# Tuning the ionisation energy of Si (diamond) by thickness of a hydrogen-capped film with (111) faces

Calculations with HSEsol, done in VASP, are used to find the thickness of a hydrogen-capped film with (111) faces at which the ionisation energy of Si (diamond) comes to 5.14 eV, within a tolerance of 0.01 eV. Before these calculations, all structures were relaxed with PBE. For reference, the available settings are 6.3, 9.5, 12.6 and 15.8 Å, and no others.

The search starts at 9.5 Å, with a result of 5.24 eV. The value is above the target, and a single run cannot tell the direction, so we try 6.3 Å next. The result is 5.35 eV. The last step went the wrong way, so the next run is at 15.8 Å, on the other side. It gives 5.14 eV. The value is now close enough to 5.14 eV, and the search ends after three runs.